Control of the density of Ti5Te2Se2 (C2/m) by biaxial strain in the (100) plane

Using the unnamed code with PBEsol, we search for the biaxial strain in the (100) plane that brings the density of Ti5Te2Se2 (C2/m) to 6.36 g/cm³ within 0.01 g/cm³. The accessible settings are restricted to -3.6, -2.4, -1.2 and 0 %.

Starting at −3.6 % gives 6.65 g/cm³.

The value is too high. Since stretching a crystal usually lowers its density, the next setting is −1.2 %, which gives 6.46 g/cm³.

From a straight line through the last two points, the target lies near +0.1 %. The run at 0 %, closest to it, yields 6.37 g/cm³.

This is within tolerance of the target, and no further runs are needed.